An effective electron mass of 0.534 mₑ, to within 0.007 mₑ, is sought among 10 crystals of space group R32 that contain oxygen. Each candidate in turn is calculated with PBE in Quantum ESPRESSO 7.5. The table below gives the band gap of each candidate, taken from earlier calculations.

```
candidate   band gap (eV)
LaLu2YO6             4.02
GaBiO3               1.54
LaYSc2O6             3.98
BaSc2B2O7            4.27
LaGa2BiO6            2.39
KNb2CuO6             0.30
BaSc2HfO6            2.85
Li2NbBiO6            1.27
SrSc2B2O7            4.52
RbHg2BO3F2           0.93
```

Previous work on crystals of space group R32 that contain oxygen shows that a larger band gap usually goes with a larger effective electron mass. Within crystals of space group R32 that contain oxygen, this serves as a guide when choosing which candidate to calculate.

The search starts with LaGa2BiO6, which gives 0.412 mₑ. That falls short, so the next candidate is LaLu2YO6, with a larger band gap of 4.02 eV. The calculation gives 0.538 mₑ. The crystal sought has therefore been found, after two runs.